Among 14 crystals that contain arsenic, the question is which has a band gap of 1.357 eV, within 0.050 eV. To answer it, candidates are calculated in turn with rSCAN in GPAW 26.7.0. The crystal structures were relaxed beforehand with PBEsol, a different method from the one used for the values here.

Before the search begins, the mean atomic mass is already available for every candidate, as shown below.

```
candidate   structure  mean atomic mass (u)
In3SbAs2        I-4m2                102.68
AlInBiAs         Pmm2                106.43
Ga4Sb2AsP          Pm                 78.54
Ga3AsN4          P3m1                 42.51
AlInSbAs         Pmm2                 84.62
InBAs2            R3m                 68.87
In8AsP7            Cm                 75.64
BAs          wurtzite                 42.87
In3SbAsP           Cm                 95.35
NbAs2            C2/m                 80.92
Al4AsP3            Cm                 34.47
AlBSbAs           R3m                 58.62
AlGaInAs2P         Pm                 65.39
ScGaAs2          P3m1                 66.13
```

To choose among the candidates, we use what earlier results for crystals that contain arsenic show: a higher mean atomic mass mostly comes with a smaller band gap.

The first candidate is Ga4Sb2AsP, with a band gap of 0.553 eV.

That is too low, so the next candidate has a lower mean atomic mass: BAs, with 42.87 u. It gives 1.335 eV.

The search ends with this crystal, after two runs.